# TaAl3 (I4/mmm): setting the maximum zone-centre phonon frequency without LO shift by biaxial strain in the (001) plane

The question is which biaxial strain in the (001) plane brings the maximum zone-centre phonon frequency without LO shift of TaAl3 (I4/mmm) to 384.7 cm⁻¹, within 3.0 cm⁻¹. Calculations with MACE-MPA-0 in MACE answer it. The set of possible settings is limited to -1, 0, +1 and +2 %.

The search starts at 0 %. The result is 365.8 cm⁻¹. Too low. A probe at −1 % is needed to find the direction. It yields 386.0 cm⁻¹.

This is close enough to 384.7 cm⁻¹. The search is complete. Between the runs, the value 384.7 cm⁻¹ would fall at roughly −0.94 %.